## Finding the right share of Ti replaced by Zr for a chosen density in TiSiO4 (P2)

The question here is which share of Ti replaced by Zr brings the density of TiSiO4 (P2) to 3.030 g/cm³, within 0.030 g/cm³. We answer it with PBEsol calculations in GPAW. The possible settings are 0, 33.3, 66.7 and 100 %. Runs at other values are not an option.

The first run, at 0 %, gives 2.460 g/cm³. The opening run sat at one end of the range of settings, and its value was too low. With only one direction left to explore, we move to 66.7 %, which produces 2.944 g/cm³. That was a step the right way, but not a big enough one. At 100 %, further along, the result is 3.023 g/cm³. This meets the target of 3.030 g/cm³ within the tolerance, so no further runs are needed. In all, the search took three runs.